# Volume per atom among crystals with the spinel structure

Target: volume per atom of 20.005 Å³, tolerance 0.200 Å³, among 8 crystals with the spinel structure. Volume per atom is computed per candidate, using optB88-vdW in CP2K. Available beforehand: mean atomic mass for every candidate.

| candidate | mean atomic mass (u) |
|---|---|
| Lu2CdS4 | 84.37 |
| Al2CdS4 | 42.09 |
| La2CdS4 | 74.07 |
| Y2CdS4 | 59.78 |
| Sc2CdS4 | 47.22 |
| In2CdS4 | 67.18 |
| Ga2CdS4 | 54.30 |
| Mg2GeO4 | 26.46 |

The choice follows a trend seen before in crystals with the spinel structure. A higher mean atomic mass there mostly means a larger volume per atom.

Starting point La2CdS4, result 29.362 Å³.

This is too high, so a crystal with a lower mean atomic mass comes next: Al2CdS4, whose mean atomic mass is 42.09 u. It gives 19.954 Å³.

Target met. This crystal ends the search after two runs.